Calculations with SevenNet-l3i5 in SevenNet were used to find the share of Zn replaced by Mg that brings the lattice parameter c of ZnAu (CsCl type) to 5.668 Å within 0.009 Å. Calculations are available only at 0, 33.3, 66.7 and 100 %.

The first run, at 100 %, gives 5.729 Å. A value that is too high at the very end of the range leaves only the settings on one side to be tried, and the search accordingly moved to 33.3 %, where the result was 5.647 Å. The runs at 33.3 % and 100 % lie on either side of the target. The intermediate setting 66.7 % gives 5.670 Å. This is within the tolerance, and the search ends after three runs. Exactly 5.668 Å is expected at about 63.8 %, as interpolated between the runs.